**The phonon-limited electron mobility at 300 K along the stress of GaAlAs2 (P-4m2) as a function of strain along [001] under uniaxial stress**

I looked for the strain along [001] under uniaxial stress at which GaAlAs2 (P-4m2) has a phonon-limited electron mobility at 300 K along the stress of 1510.9 cm²/(V s), allowing 10.0 cm²/(V s) either way, and used PBEsol in Quantum ESPRESSO for every run. The mobility also draws on other calculations: HSE06 bands from VASP, and GGA electron–phonon couplings from Quantum ESPRESSO. Runs can be done at -0.8, 0, +0.8 and +1.6 % and at no other setting.

At 0 %, the first run gave 1454.8 cm²/(V s).

The result lies below the target, but one run says nothing about the direction, so I added a run at +0.8 %. That gave 1507.6 cm²/(V s). Since this lies within the tolerance, no further runs were needed. The search took two runs in total.